Which biaxial strain in the (001) plane gives GaIn3As3P (Pmm2) the wanted mean nearest-neighbour distance

This entry looks for the biaxial strain in the (001) plane at which GaIn3As3P (Pmm2) has a mean nearest-neighbour distance of 2.481 Å, within 0.001 Å. The runs use PBEsol in VASP 6.6.1. Calculations can be run at -3, -2, -1 and 0 % and at no other settings.

The first run, at 0 %, gives 2.505 Å. The value so far is too high. It is known that stretching a crystal usually moves its atoms apart. The next setting is therefore -2 %. It gives 2.489 Å.

A linear estimate from the last two runs puts the target near -3.0 %. The run is made at -3 %, the closest available setting. The result is 2.481 Å. The search ends here, after three runs. The result is within the tolerance.